Which of 8 crystals of three elements has a Fermi velocity of 6.02 ×10⁵ m/s, within 0.05 ×10⁵ m/s? We calculate the Fermi velocity for one candidate at a time, with r2SCAN in Quantum ESPRESSO 7.5. The structures themselves were relaxed with LDA, not with the method used for the values.

This table lists the known mean atomic mass of each candidate.

```
candidate     structure  mean atomic mass (u)
NbNiSi     half-Heusler                    60
NiIrSi2            P4mm                    77
CrWB2              Amm2                    64
TiMoN2            P-3m1                    43
Li2ScTa            Pmm2                    60
HfMoN2            P-3m1                    76
ZrMoN2            P-3m1                    54
NiPtSi2            P4mm                    77
```

Earlier results show a rule for crystals of three elements: if the mean atomic mass is higher, the Fermi velocity is mostly higher too. The choice follows this rule.

The first candidate is CrWB2, with a Fermi velocity of 4.62 ×10⁵ m/s. Too low. We pick a crystal with a higher mean atomic mass, NiPtSi2 (77 u), and get 6.00 ×10⁵ m/s. This crystal meets the target within the tolerance, and the search ends after two runs.